This search looks for the strain along [001] under uniaxial stress that gives Sb2Se3 (Pnma) a minimum direct gap of 1.06 eV, to within 0.01 eV. Each run is an HSE06@PBE calculation in GPAW 26.7.0. The crystal structures had been relaxed with PBE+D3(BJ) before these calculations. Calculations are available only at -4.5, -3, -1.5 and 0 %.

The first run, at 0 %, gives 1.24 eV. A result that is too high at an extreme setting leaves settings on one side only. The search therefore continued with -1.5 %. This run gave 1.21 eV. The target is still further on. The next run is made at -4.5 %. It gives 1.07 eV. This is close enough to the target. The search took three runs in all.